The question is at which thickness of a film with (0001) faces the density of states near the Fermi level of In3Ni2 (P-3m1) reaches 0.364 states/eV per atom, to within 0.010 states/eV per atom. We answer it by calculation with WC in FLEUR MaX-R8.1. Before these calculations, the structures had been relaxed with a different method, PBEsol. The calculations are limited to a fixed set of settings, namely 5.3, 10.6, 15.9 and 21.1 Å, and no values in between are available.

The first calculation is done at 10.6 Å. It gives 0.468 states/eV per atom. The result lies above the target, and one run alone does not tell us the direction. At 5.3 Å we get 0.621 states/eV per atom. We moved further from the target with that step. At 15.9 Å, on the opposite side, the result is 0.364 states/eV per atom. That lies within the tolerance of the target, so the search ends here.